Screening crystals that contain nitrogen for a target longitudinal speed of sound

This study searches among 11 crystals that contain nitrogen for one with a longitudinal speed of sound of 10.3 km/s, to within 0.2 km/s, calculating candidates one by one with LDA in SIESTA. Previous calculations supply the volume per atom of all candidates, as shown in the table below.

```
candidate  structure  volume per atom (Å³)
Ta2VN3           R32                  9.76
YIn3N4         Pm-3m                 12.89
Sc2AlN3        P-3m1                 10.00
Sc2InN3        P-3m1                 11.41
Sc2GaN3        P-3m1                 10.38
TiN        rock salt                  9.16
ZrMoCN           R3m                 10.94
ZrMoN2         P-6m2                 10.61
Ga3AsN2        I-4m2                 14.35
Pt2NCl         P-4m2                 14.65
WN         NiAs type                  9.95
```

The search is guided by a trend seen in earlier results for crystals that contain nitrogen, where a larger volume per atom mostly comes with a lower longitudinal speed of sound.

1. Starting with Ta2VN3, we obtain 7.5 km/s.
2. The result lies below the target, so the next choice is TiN, with a smaller volume per atom of 9.16 Å³. This gives 10.4 km/s.

This crystal is therefore the one that was looked for, and the search ends here.